The task is to find which of 12 crystals of two elements has an elastic constant C11 of 270 GPa, within 10 GPa. The elastic constant C11 is calculated for one candidate at a time with PBE in the unnamed plane-wave code.

Earlier calculations give the following values of mean nearest-neighbour distance for the candidates.

| candidate | mean nearest-neighbour distance (Å) |
|---|---|
| AlRh (P3m1) | 2.5306 |
| Ta2N (P-31m) | 2.1564 |
| SiGe (P-6m2) | 2.4186 |
| MnSi (P2_13) | 2.2788 |
| HfSe2 (I-42d) | 2.5296 |
| KF (rock salt) | 2.7104 |
| AlSb (zinc blende) | 2.6955 |
| MgTe (wurtzite) | 2.8175 |
| Al2S3 (R-3c) | 2.3925 |
| Y2O3 (R-3c) | 2.2448 |
| MoO2 (P4_2/mnm) | 2.0126 |
| LiMg (CsCl type) | 2.9717 |

Earlier results show that for crystals of two elements the elastic constant C11 is mostly lower when the mean nearest-neighbour distance is larger. The choice of candidates follows this trend.

The first candidate is HfSe2, with a calculated elastic constant C11 of 13 GPa.

The result is too low. The next candidate therefore has a smaller mean nearest-neighbour distance: MoO2, at 2.0126 Å, which gives 276 GPa.

The target of 270 GPa is met by MoO2, which gives 276 GPa.